At what pressure does PbSe (rock salt) have a volume per atom of 27.9 Å³, within 0.1 Å³? This is determined by calculation, using PBE in Quantum ESPRESSO. For this study, calculations are possible at 0, 2, 4 and 6 GPa and at no other setting.

Starting at 0 GPa, the value obtained is 30.0 Å³. With the current result too high, the search moves to 2 GPa, because pressure lowers the volume per atom. The new value is 28.8 Å³. On a linear estimate the target lies at roughly 3.5 GPa, so the next run was at 4 GPa. It gives 27.9 Å³. The target is met at 4 GPa, with 27.9 Å³. The search took three runs.

The runs described above are listed below in the order in which they were carried out.

| pressure (GPa) | volume per atom (Å³) |
|---|---|
| 0 | 30.0 |
| 2 | 28.8 |
| 4 | 27.9 |